The density of states near the Fermi level of 8 crystals of space group Pm-3m that contain nitrogen is to be calculated with PBE in GPAW, one candidate at a time, until one meets 0.380 states/eV per atom within 0.030 states/eV per atom. The table below gives the mean nearest-neighbour distance of each candidate, taken from earlier calculations.

```
candidate  mean nearest-neighbour distance (Å)
Cr3GaN                                   2.072
Zr3TiN4                                  2.260
Ti4C3N                                   2.157
Ni4N                                     2.018
Fe3RhN                                   2.087
Cr3AlN                                   2.072
Cr3InN                                   2.123
Sc3InN                                   2.417
```

Earlier results for crystals of space group Pm-3m that contain nitrogen show that those with a larger mean nearest-neighbour distance mostly have a lower density of states near the Fermi level, and this guided the choice of candidates. The search starts with Fe3RhN, for which the density of states near the Fermi level is 0.890 states/eV per atom. This is too high, so a crystal with a larger mean nearest-neighbour distance comes next: Zr3TiN4, whose mean nearest-neighbour distance is 2.260 Å. It gives 0.399 states/eV per atom. Since this result lies within the tolerance, the crystal is the one sought, and no further candidates were needed.